The question is at which biaxial strain in the (0001) plane the volume per atom of NaAgCl2 (P-3m1) reaches 20.66 Å³. A tolerance of 0.02 Å³ is allowed. Calculations with PBEsol in VASP answer it. The search is limited to the settings -2.25, -1.5, -0.75 and 0 %.

First run: at 0 %, the value is 20.99 Å³. The value so far is too high. We know that stretching a crystal usually gives it more volume. The next setting is therefore -0.75 %. It gives 20.89 Å³.

A linear estimate puts the target at about -2.48 %. The closest setting we can use is -2.25 %. This yields 20.66 Å³. This matches the target of 20.66 Å³ within the tolerance. The search ends after three runs.